# Lattice parameter c of SnS2 (R-3m) as a function of share of S replaced by Se

We sought the share of S replaced by Se at which the lattice parameter c of SnS2 (R-3m) reaches 18.5688 Å within 0.0200 Å, using MACE-MPA-0+D3(BJ) calculations in MACE. Calculations are available only at the following settings: 0, 33.3, 66.7, 91.7 and 100 %.

The search started at 100 % with a result of 18.6047 Å. Since the initial calculation was performed at the extreme setting and already exceeded the target, the search could continue in one direction only. The setting 91.7 % was examined next and yielded 18.5164 Å. The search ends without a setting that meets the tolerance. The target of 18.5688 Å falls between the results obtained at 91.7 % and 100 %, which are adjacent among the available settings. The nearest value, 18.6047 Å, belongs to 100 %. A straight line between the two results would reach the target at about 96.6 %.